## Finding the wanted change in volume per atom among point defects in crystals that contain tellurium

Using PET-OMAD-S in UPET 0.3.1, we calculate the change in volume per atom of 14 point defects in crystals that contain tellurium one at a time until one lies within 0.200 % of 3.564 %. Earlier calculations give the distance to the site's neighbours for every candidate. These values are collected in the following table.

```
candidate    crystal structure                      defect  mean distance to neighbours (Å)
GaCuTe2                  I-42d                      10% Ge                           2.7134
AlInTeC                    R3m                      25% As                           2.4321
ScTe                  P6_3/mmc                    6.25% Zr                           2.9240
Cd2TeSe                    R3m   P-doped, cell of 28 atoms                           2.4912
Ge5Te3S2                    Cm                    6.67% Al                           2.8603
GeTe                       R3m  Se-doped, cell of 32 atoms                           2.9137
BaTe2                   I4/mcm                      25% Cs                           3.7591
BiSbTe3                   Immm                    8.33% As                           3.0526
MgCu2GeTe4               I-42m                      25% As                           2.4214
GeSnTeSe                   R3m                     14.3% I                           3.1546
Ta2Ag2Te3S3               Amm2                    16.7% As                           2.6794
Hg2TeSe                    R3m  Al-doped, cell of 28 atoms                           2.5777
Cd4Te2SeS                 Pmm2                      25% Ag                           2.6512
Mg3Ag2Te4                P-43m  Se-doped, cell of 36 atoms                           2.6468
```

The search is guided by earlier results for point defects in crystals that contain tellurium: where the distance to the site's neighbours is larger, the change in volume per atom is mostly larger too.

1. For ScTe with 6.25% Zr, the first candidate, the calculation gives -0.066 %.
2. This is too low, so the next candidate has a larger distance to the site's neighbours: BaTe2 with 25% Cs, with 3.7591 Å. It gives 3.493 %.

With this result the target of 3.564 % is met, and the search among the crystals is complete.